**Finding the pressure that gives Li2CuAgS2 (P-6m2) a target lattice parameter a**

The aim of this search is to find the pressure at which the lattice parameter a of Li2CuAgS2 (P-6m2) reaches 4.0328 Å, within 0.0030 Å. Each run is a PBEsol calculation in VASP. Calculations are possible at 0, 4, 8 and 12 GPa. Settings in between these values are not covered.

At 0 GPa, the first calculation gives 4.0575 Å. The next setting follows from the fact that pressure usually shortens the lattice parameters. Since the value so far is too high, the run is made at 4 GPa, and the result is 4.0332 Å. The search is complete after two runs, because this value is within the tolerance.